Search over strain along [001] under uniaxial stress for a specified band gap of Cs2AgSbCl6 (Fm-3m)

This entry records a search for the strain along [001] under uniaxial stress at which Cs2AgSbCl6 (Fm-3m) has a band gap of 1.260 eV, to within 0.009 eV. All runs use PBE in Quantum ESPRESSO 7.5. Calculations could be carried out only at the following settings: -3, -2, -1 and 0 %.

The first run, at 0 %, gave 1.385 eV.
Because the first run was made at the extreme setting and its result was too high, the search can proceed in one direction only. The run at −2 % followed and gave 1.255 eV.
The result agrees with the target of 1.260 eV within the tolerance, so no further runs are needed. The search took two runs.